Tuning the volume per atom of HfTeF2 (P4/mmm) by biaxial strain in the (001) plane

The question is at which biaxial strain in the (001) plane the volume per atom of HfTeF2 (P4/mmm) reaches 24.265 Å³, within 0.090 Å³. Calculations with PBEsol in GPAW 26.7.0 answer it. The permitted settings are -2, -1, 0, +1 and +2 %. Runs at other settings are not possible.

At 0 % the result is 23.373 Å³.

The value so far is too low. It is known that stretching a crystal usually gives it more volume. The next setting is chosen on the side this points to. That setting is +2 %. It gives 24.276 Å³.

The result at +2 % is 24.276 Å³. This satisfies the target of 24.265 Å³. The search took two runs.

A value of exactly 24.265 Å³ is expected near +1.98 %, by interpolation between the runs.